Pressure as a handle on the change in volume per atom of Ti7NiSi8 (Cm)

The question here is which pressure brings the change in volume per atom of Ti7NiSi8 (Cm) to -6.966 %, with a tolerance of 0.300 %. The runs were done with PBE in VASP 6.6.1. Keep in mind that runs can be done only at 4, 8, 12 and 16 GPa.

Starting at 4 GPa, we get -2.769 %.

Since the first run already used a setting at the edge of the range and gave too high a value, only one direction is left. The run with 12 GPa gives -7.174 %.

This result is close enough to -6.966 %, so we stop here.

If we interpolate between the runs, -6.966 % itself corresponds to about 11.62 GPa.